The task is to find which of 10 crystals of space group R-3m that contain oxygen has a density of 7.0 g/cm³, to within 0.2 g/cm³. The density is calculated for one candidate at a time with PET-OMat-S in UPET.

The candidates and their known mean atomic masses are listed below.

| candidate | mean atomic mass (u) |
|---|---|
| BaMnO2 | 56.1 |
| InAgO2 | 63.7 |
| AuPO2 | 65.0 |
| AuSbO2 | 87.7 |
| GeSnO4 | 42.6 |
| AuAsO2 | 76.0 |
| SrHgO2 | 80.1 |
| Li3Ni3AgO8 | 28.9 |
| CoPtO2 | 71.5 |
| Li2Cr3SeO8 | 26.9 |

In crystals of space group R-3m that contain oxygen, earlier calculations show the density tending to be higher when the mean atomic mass is higher. Candidates are chosen with this in mind.

First candidate: AuAsO2, giving a density of 8.5 g/cm³. Since the value is too high, the search moves to a lower mean atomic mass and takes InAgO2 (63.7 u), which yields 6.9 g/cm³. This crystal meets the requirement, and no further candidates need checking.